**Finding the biaxial strain in the (001) plane that gives Zn7SeS6 (Imm2) a target volume per atom**

We ask at which biaxial strain in the (001) plane the volume per atom of Zn7SeS6 (Imm2) reaches 18.83 Å³, within 0.01 Å³. We answer this with LDA calculations in SIESTA. Calculations are available only at -1.5, -1, -0.5 and 0 %.

The first run, at 0 %, gives 18.95 Å³. The result to date is too high. The next step follows from the fact that stretching a crystal usually gives it more volume. Setting −0.5 % gives 18.89 Å³.

A linear estimate places the target near −1.00 %. The closest available setting is −1 %. The run gives 18.83 Å³. This is within the tolerance, so no further run is needed.